We seek, among 13 crystals that contain indium, one whose formation energy is -1.463 eV/atom within 0.060 eV/atom, calculating the formation energy of one candidate at a time with PBEsol in CP2K. Values of volume per atom from earlier calculations are as follows.

```
candidate   structure  volume per atom (Å³)
In2SnTe         I-42d                36.936
GaInO3            R-3                11.391
RbIn3Se2       P6/mmm                28.728
Al2InSbAs2         Cm                27.157
AlIn3As3P         R3m                26.652
In5SbAs4          R3m                30.214
In2BiSbTe4       C2/m                32.281
ScInN2           R-3m                11.987
In3Ag5O4         C2/m                18.689
GaIn2SbAs2      I-4m2                28.942
Ga2In5As7         R3m                27.235
InAlN2           R-3m                10.638
AlInCu2O4       P-3m1                11.979
```

Among crystals that contain indium, a larger volume per atom has mostly gone with a higher formation energy in earlier results. The choice of candidate follows this trend.

The first candidate is GaInO3. Its formation energy: -1.728 eV/atom.

The result falls short of the target. Next: In3Ag5O4, whose volume per atom is larger (18.689 Å³). Result: -0.277 eV/atom.

The linear estimate for the volume per atom is about 12.724 Å³, and of the remaining candidates ScInN2 comes nearest, with 11.987 Å³. It gives -0.973 eV/atom.

Above the target, so the choice moves to a smaller volume per atom. AlInCu2O4 (11.979 Å³) gives -1.501 eV/atom.

The target is -1.463 eV/atom, and this crystal meets it. Total: four runs.